Among 10 crystals of space group P4/mmm, we look for one whose volume per atom comes to 15.670 Å³ within 0.500 Å³, calculating the volume per atom with MACE-MPA-0 in MACE 0.3.16 for one candidate after another.

For guidance we have the mean atomic mass of each candidate, which is known in advance and given in the following table.

```
candidate  mean atomic mass (u)
Pt3Ir                    194.37
Sr2TaAlO6                 47.92
ErGa5Co                   82.12
YCd4SbO4                  72.43
RbCd4As3                  94.98
La2VCuO6                  48.83
BaHf2PbS6                 89.39
TiPbSO2                   63.83
Fe5Co3Pt2                 84.62
K2TaNbO6                  44.80
```

The candidates are chosen with a rule drawn from earlier results for crystals of space group P4/mmm, in which those with a higher mean atomic mass have mostly shown a larger volume per atom.

The search starts with K2TaNbO6, and the result is 13.218 Å³. The value is below the target, and the next candidate is therefore TiPbSO2, whose mean atomic mass of 63.83 u is higher. Its result is 15.652 Å³. At 15.652 Å³, the result for TiPbSO2 falls within the tolerance, and no further candidates need to be calculated.